**Locating a crystal of specified band gap among crystals of space group Cm**

Candidates are drawn from 11 crystals of space group Cm, and for each in turn the band gap is calculated with GLLB-SC in GPAW 26.7.0. The aim is a value of 3.1 eV, within 0.1 eV. All structures used here had first been relaxed with PBE. The known mean atomic masses of the candidates are as follows.

```
candidate    mean atomic mass (u)
ZnCd3S4                      66.4
Ge3TeSeS                     76.1
ZnCd3Te4                    114.1
Li2CuTeS3I                   53.5
Na2Bi2TeS3                   86.0
ZnCd3Se4                     89.8
Al3Ga2Sb5                    82.9
Al2GaInN4                    36.8
Al3In2As3P2                  59.7
MgZn3O4                      35.6
ZnCdHg2S4                    88.4
```

Among crystals of space group Cm, a higher mean atomic mass has mostly gone with a smaller band gap in earlier results, and the choice is guided by this.

1. The search begins with ZnCd3S4, which gives 2.5 eV.
2. With the result below the target, Li2CuTeS3I follows, having a mean atomic mass of 53.5 u, which is lower. Its result is 2.2 eV.
3. The result for Li2CuTeS3I moved away from the target, against the rule of thumb, so the mean atomic mass evidently does not decide the matter alone. With the result below the target, MgZn3O4 follows, having a mean atomic mass of 35.6 u, which is lower. Its result is 3.1 eV.

As the value meets the target of 3.1 eV within the tolerance, the search ends with this crystal.